**Matching the band gap of PH4F (P6_3mc) to a target through the share of P replaced by As**

Question: which share of P replaced by As gives PH4F (P6_3mc) a band gap of 5.200 eV, to within 0.010 eV? Runs with the unnamed plane-wave code at the PBE+D3(BJ) level settle it. No setting other than 0, 25, 50, 75 and 100 % can be run.

First result: 4.961 eV, at 75 %. That is too low, and one run does not show which way to go, so a second run follows at 50 %. It gives 5.024 eV. Right direction, too short a step. Going on to 0 % gives 5.202 eV. The target, 5.200 eV, is met within tolerance, and the search ends. Interpolation between the runs gives about 0.6 % for exactly 5.200 eV.